### Which of the crystals that contain gallium has the wanted estimated Vickers hardness

Among 14 crystals that contain gallium, we looked for one with an estimated Vickers hardness of 11.09 GPa, allowing 0.50 GPa, and evaluated the candidates one by one with SevenNet-l3i5 in SevenNet.

The mean nearest-neighbour distance of every candidate is available from earlier calculations and is collected here.

| candidate | structure | mean nearest-neighbour distance (Å) |
|---|---|---|
| AlGa2In2Sb5 | Imm2 | 2.73 |
| GaInSb2 | P3m1 | 2.75 |
| Ga3In2As5 | C2 | 2.53 |
| AlGa3In2Sb6 | Cm | 2.72 |
| Ga2In3Sb5 | C2 | 2.75 |
| Al5GaSbAs5 | Pm | 2.51 |
| Ga5AsP4 | Cm | 2.39 |
| Ga2InN3 | P6_3mc | 1.99 |
| Al4GaInN6 | Cm | 1.92 |
| Al2Ga4As3P3 | P3m1 | 2.42 |
| Ga2In3Sb3As2 | R3m | 2.70 |
| Al3Ga3SbAs5 | P3m1 | 2.50 |
| AlGa3PN3 | Pm | 1.99 |
| GaN | wurtzite | 1.97 |

Earlier results for crystals that contain gallium show that those with a larger mean nearest-neighbour distance mostly have a lower estimated Vickers hardness, which guides the choice among these candidates.

1. For Ga2In3Sb3As2, the first candidate, the estimated Vickers hardness is 2.31 GPa.
2. The result is under the target, so the next choice was Ga2InN3, with its smaller mean nearest-neighbour distance of 1.99 Å. It gives 10.84 GPa.

This is within the tolerance, so the crystal sought has been found after two runs.